The biaxial strain in its plane at which MgPbO2 (single layer) reaches the wanted mean nearest-neighbour distance

In this part we want to find the biaxial strain in its plane at which the mean nearest-neighbour distance of MgPbO2 (single layer) reaches 2.108 Å, within 0.004 Å. To answer this we ran calculations with PBE+D3 in SIESTA 5.4.2. Only the settings -3, -1.5, 0, +1.5 and +3 % were possible for the runs.

The first run, at 0 %, gives 2.118 Å. Since stretching a crystal usually moves its atoms apart and our value was too high, it made sense to try −3 % next. That run gave 2.075 Å. Since the results at −3 % and 0 % are on either side of the target, the next run is at −1.5 %, in between. It gives 2.096 Å. Neither −1.5 % nor 0 % gets within the tolerance of the target, even though 2.108 Å lies between their results and no setting lies between them. The best we have is 0 % at 2.118 Å. Interpolating linearly gives an estimate of about −0.7 %.